Among 13 crystals of space group Imm2, the workflow searches for one with a maximum zone-centre phonon frequency without LO shift of 398.3 cm⁻¹ within 20.0 cm⁻¹. The maximum zone-centre phonon frequency without LO shift is obtained from SevenNet-0 calculations in SevenNet, one candidate at a time. Each candidate's mean atomic mass is already known. The table below lists these values.

| candidate | mean atomic mass (u) |
|---|---|
| SnPb2Te2Se | 144.5 |
| BaRu2SnO6 | 55.4 |
| Nb2PbS | 106.3 |
| CoNiCu2 | 61.2 |
| ScTa2FeO8 | 49.2 |
| Si2Ge3Sn | 65.5 |
| HfTi2CN2 | 52.4 |
| Cd3Cu4O7 | 50.2 |
| Mg3Te2Se | 67.8 |
| Mg2Zn3O5 | 32.5 |
| CsRbPdIBr5 | 94.6 |
| TaW3Si7Ge | 83.5 |
| Si4Ge5Pb | 68.3 |

Earlier results for crystals of space group Imm2 show that those with a higher mean atomic mass mostly have a lower maximum zone-centre phonon frequency without LO shift. The next candidate is chosen with this in mind. The first calculation is for Mg2Zn3O5. Its maximum zone-centre phonon frequency without LO shift comes out as 554.3 cm⁻¹. Because the value is too high, the search turns to BaRu2SnO6, which has a higher mean atomic mass (55.4 u). The calculation gives 596.1 cm⁻¹. The value for BaRu2SnO6 went in the wrong direction, despite what the mean atomic mass suggested. The mean atomic mass alone does not fix the result, so the search carries on. To bring the value down, the next candidate should have a higher mean atomic mass. The choice is TaW3Si7Ge, at 83.5 u, which gives 340.8 cm⁻¹. The last two results, joined by a straight line, meet the target at a mean atomic mass of about 77.2 u. Of the remaining crystals, Si4Ge5Pb (68.3 u) is closest. It gives 386.6 cm⁻¹. The search is complete after four runs, because this crystal matches the target within the tolerance.